The aim is to identify, from 13 crystals of space group R3m, a crystal whose volume per atom equals 20.01 Å³ with a tolerance of 0.80 Å³. Candidates are calculated one after another with LDA in CP2K 2026.2.

For each candidate, the mean atomic mass is available in advance and is shown below.

```
candidate  mean atomic mass (u)
ScInN2                    46.95
Zn3Cd2Te5                105.90
BiSb3Te6                 133.99
Si7Ge2C5                  28.71
SnPbAs2                  118.94
CdTe                     120.00
AlGa2BAs4                 59.62
AgBiSbI                  141.38
YSc3InN5                  40.86
InGeSbTe4                117.09
HgCdTe2                  142.05
MoSe2                     84.63
MgCuPCl                   38.57
```

In the case of crystals of space group R3m, earlier work shows that a higher mean atomic mass is largely associated with a larger volume per atom, and the search is steered accordingly.

For the first candidate, MgCuPCl, the calculated volume per atom is 18.41 Å³. Since the result lies below the target, the next candidate should have a higher mean atomic mass. The choice is ScInN2 (46.95 u), giving 14.51 Å³. The result for ScInN2 moved away from the target, contrary to the rule of thumb, indicating that the mean atomic mass alone does not determine the outcome. The search therefore continues. With the value too low, a higher mean atomic mass is sought, and MoSe2 (84.63 u) is selected. It returns 19.65 Å³. The result agrees with 20.01 Å³ within the tolerance, so this crystal is the one sought.